### Which of the films that contain oxygen has the desired ionisation energy?

One at a time, 12 films that contain oxygen are examined with vdW-DF-C09 in SIESTA 5.4.2 to find a crystal whose ionisation energy comes to 5.985 eV, within 0.100 eV. The crystal structures used here had previously been relaxed with PBEsol.

For each candidate, the band gap is already known from previous calculations:

```json
[
  {"candidate": "BaZnO2(10-10)", "crystal structure": "P3_121", "film": "6.8 Å", "band gap (eV)": 2.0},
  {"candidate": "TiO2(001)", "crystal structure": "I4_1/amd", "film": "4.8 Å", "band gap (eV)": 1.8},
  {"candidate": "V2CdO6(010)", "crystal structure": "C2/m", "film": "3.5 Å", "band gap (eV)": 2.5},
  {"candidate": "Mg2ZnO3(001)", "crystal structure": "C2/m", "film": "11.3 Å", "band gap (eV)": 2.2},
  {"candidate": "YNbO4(100)", "crystal structure": "P2_1", "film": "5.1 Å", "band gap (eV)": 2.7},
  {"candidate": "TaNbO5(010)", "crystal structure": "Cm", "film": "5.8 Å", "band gap (eV)": 2.3},
  {"candidate": "Cu2O(111)", "crystal structure": "Pn-3m", "film": "4.9 Å", "band gap (eV)": 0.8},
  {"candidate": "Al2O3(0001)", "crystal structure": "R-3c", "film": "10.9 Å", "band gap (eV)": 4.9},
  {"candidate": "Mg3ZnO4(11-20)", "crystal structure": "R-3m", "film": "6.0 Å", "band gap (eV)": 1.5},
  {"candidate": "SrHfO3(100)", "crystal structure": "I4/mcm", "film": "8.6 Å", "band gap (eV)": 3.8},
  {"candidate": "GaInO3(0001)", "crystal structure": "R-3", "film": "18.8 Å", "band gap (eV)": 1.7},
  {"candidate": "Mg2Si2SeO5(100)", "crystal structure": "–", "film": "12 Å, Se at the surface", "band gap (eV)": 0.8}
]
```

Earlier results for films that contain oxygen show that those with a larger band gap mostly also have a higher ionisation energy, and this guides the choice among the candidates.

The first calculation, for Mg2ZnO3(001), yields 5.556 eV. Too low, then. Moving to a larger band gap leads to V2CdO6(010) (2.5 eV), for which the calculation returns 7.635 eV. The target should lie near a band gap of 2.3 eV, by a straight line through the last two results. TaNbO5(010) has 2.3 eV, the nearest value left. The calculation gives 6.034 eV. This is the crystal the search was meant to find, and it took three runs to reach it.